## Biaxial strain in the (001) plane required for a target static permittivity in ZnSe (P4/nmm)

This section determines the biaxial strain in the (001) plane for which ZnSe (P4/nmm) has a static permittivity of 12.03, with a tolerance of 0.08. The calculations were done with VASP at the PBE+D3(BJ) level. Runs are limited to -3, -1.5, 0 and +1.5 %.

The first run, at 0 %, gives 12.66. As the value is too high and one run gives no direction, a second calculation is performed at -3 %, with the result 11.85.

The target lies between the results at -3 % and 0 %, so the next run is at -1.5 %, between them. It gives 12.08. The deviation from the target is within the tolerance, which ends the search.